Which of 12 films with (110) faces that contain tellurium has an electron affinity of 3.674 eV, within 0.070 eV? Calculations with PBE in VASP are run for one candidate at a time.

Earlier calculations give the mean nearest-neighbour distance of each candidate. The values are listed below.

\begin{tabular}{lrrr}
\hline
candidate & crystal structure & film & mean nearest-neighbour distance (Å) \\
\hline
MgPb2Te2Se(110) & I4mm & 9.4 Å & 2.92 \\
HfReTe2S2(110) & Imm2 & 10.5 Å & 2.52 \\
BaTe(110) & rock salt & 22.6 Å & 3.48 \\
Sn2TeS3(110) & Imm2 & 10.9 Å & 2.62 \\
SnPbTe2(110) & P4/mmm & 16.2 Å & 3.14 \\
Cd2TeS(110) & – & 9 Å, S at the surface & 2.62 \\
Pb2TeS(110) & P4/mmm & 9.5 Å & 3.00 \\
MgZnTe2(110) & Pmc2\_1 & 3.9 Å & 2.64 \\
Cd5Te3Se2(110) & – & 12 Å, Se at the surface & 2.74 \\
AlCuTe2(110) & I-42d & 6.5 Å & 2.59 \\
HgTe(110) & – & 7 Å, Te at the surface & 2.83 \\
Hg3TeSe2(110) & – & 7 Å, Se at the surface & 2.73 \\
\hline
\end{tabular}

Earlier work on films with (110) faces that contain tellurium links the mean nearest-neighbour distance to the electron affinity inversely. Where the mean nearest-neighbour distance is larger, the electron affinity mostly falls. This guides the selection.

For the first candidate, Hg3TeSe2(110), the electron affinity is 4.889 eV. Too high a value calls for a larger mean nearest-neighbour distance. The candidate SnPbTe2(110), with 3.14 Å, is calculated next and gives 3.838 eV. This result is too high. A crystal with a larger mean nearest-neighbour distance is taken next. This is BaTe(110), with a mean nearest-neighbour distance of 3.48 Å, and it gives 2.669 eV. The search ends without a match. The results so far and the rule that guided the search put the mean nearest-neighbour distance of the wanted crystal between 3.14 Å and 3.48 Å. None of the untried candidates falls in that range. The closest result was that of SnPbTe2(110), at 3.838 eV.